Search for a given band gap in crystals of two elements

Question: which of 12 crystals of two elements has a band gap of 3.73 eV, within 0.20 eV? The band gap is calculated with BLYP in the unnamed plane-wave code, one candidate at a time. From earlier calculations, the candidates have the following volumes per atom:

| candidate | structure | volume per atom (Å³) |
|---|---|---|
| AlN | zinc blende | 10.8 |
| CaS | rock salt | 24.2 |
| BP | zinc blende | 12.1 |
| Ag2O | Pn-3m | 19.6 |
| InAs | zinc blende | 31.5 |
| Li2S | antifluorite | 15.9 |
| MgO | rock salt | 9.8 |
| CdO | rock salt | 14.1 |
| LiF | rock salt | 8.5 |
| HgS | zinc blende | 28.9 |
| SrTe | rock salt | 39.9 |
| CdTe | zinc blende | 38.7 |

Since a larger volume per atom has mostly meant a smaller band gap for crystals of two elements in earlier results, the next candidate is picked by its volume per atom.

Starting with CdTe, the calculated band gap is 0.28 eV. Since the result falls short of the target, the next candidate is chosen with a smaller volume per atom. This is CaS, with a volume per atom of 24.2 Å³, and its calculation yields 2.54 eV. From the last two results, a straight line points to a volume per atom near 16.6 Å³. Li2S is nearest among those left, with 15.9 Å³, and gives 3.65 eV. With this result the search has found its crystal, after three runs.